## Selection by ionisation energy within a set of films with (110) faces

Using LDA in SIESTA, we calculated the ionisation energy for one candidate at a time in order to find which of 16 films with (110) faces reaches 7.12 eV within 0.20 eV. Prior to these calculations, all structures were relaxed with r2SCAN.

For reference, the previously calculated band gap of each candidate is given in the table.

<table>
<tr><th>candidate</th><th>crystal structure</th><th>film</th><th>band gap (eV)</th></tr>
<tr><td>SnSiO4(110)</td><td>C222_1</td><td>5.1 Å</td><td>2.628</td></tr>
<tr><td>CaBrCl(110)</td><td>P2/m</td><td>14.2 Å</td><td>4.334</td></tr>
<tr><td>Cs2TlMoF6(110)</td><td>Fm-3m</td><td>13.5 Å</td><td>0.841</td></tr>
<tr><td>NaLiSiH6(110)</td><td>F-43m</td><td>10.0 Å</td><td>1.527</td></tr>
<tr><td>ZrTiO4(110)</td><td>C2/m</td><td>3.7 Å</td><td>3.708</td></tr>
<tr><td>TaRhO4(110)</td><td>I4_1md</td><td>9.5 Å</td><td>0.293</td></tr>
<tr><td>Ga2SeS(110)</td><td>Pmn2_1</td><td>10.4 Å</td><td>1.420</td></tr>
<tr><td>Mg2SeS(110)</td><td>P4/mmm</td><td>5.3 Å</td><td>2.719</td></tr>
<tr><td>NbN(110)</td><td>I4_1md</td><td>17.5 Å</td><td>0.248</td></tr>
<tr><td>Sr2SeS(110)</td><td>P4/mmm</td><td>9.3 Å</td><td>2.509</td></tr>
<tr><td>BN(110)</td><td>zinc blende</td><td>11.5 Å</td><td>2.370</td></tr>
<tr><td>Pb2TeSe(110)</td><td>P4mm</td><td>9.5 Å</td><td>0.616</td></tr>
<tr><td>Ge2N2O(110)</td><td>Cmc2_1</td><td>9.8 Å</td><td>2.018</td></tr>
<tr><td>LiGe2N3(110)</td><td>Cmc2_1</td><td>14.3 Å</td><td>2.578</td></tr>
<tr><td>IrO2(110)</td><td>I4_1/amd</td><td>5.5 Å</td><td>0.158</td></tr>
<tr><td>AlN(110)</td><td>rock salt</td><td>15.7 Å</td><td>1.257</td></tr>
</table>

Among films with (110) faces, earlier results show that a larger band gap generally goes with a higher ionisation energy. This trend guided the choice of candidates.

1. The search started with SnSiO4(110), yielding 8.52 eV.
2. With the result above the target, the search moved to Ga2SeS(110), whose band gap is smaller at 1.420 eV, and obtained 5.67 eV.
3. Fitting a straight line to the last two results suggests a band gap of roughly 2.035 eV. Ge2N2O(110), at 2.018 eV, is the closest of the candidates left and gave 6.69 eV.
4. Joining the last two results by a straight line gives a band gap of approximately 2.270 eV for the target. The candidate nearest to this, BN(110) (2.370 eV), returned 6.98 eV.

As the value lies within the tolerance, this is the crystal sought, found after four runs.